### Finding the strain along [0001] under uniaxial stress for a set Fermi velocity in SrGaCu2 (R-3m)

Runs with r2SCAN in VASP determine the strain along [0001] under uniaxial stress at which SrGaCu2 (R-3m) has a Fermi velocity of 6.638 ×10⁵ m/s, within 0.007 ×10⁵ m/s. Runs are possible at -1, -0.5, 0, +0.5 and +1 % only.

At 0 %, the first calculation gives 6.560 ×10⁵ m/s. That falls short of the target. To learn which way to go, a second run at +1 % follows and returns 6.635 ×10⁵ m/s. The value falls within the tolerance of the target, which ends the search.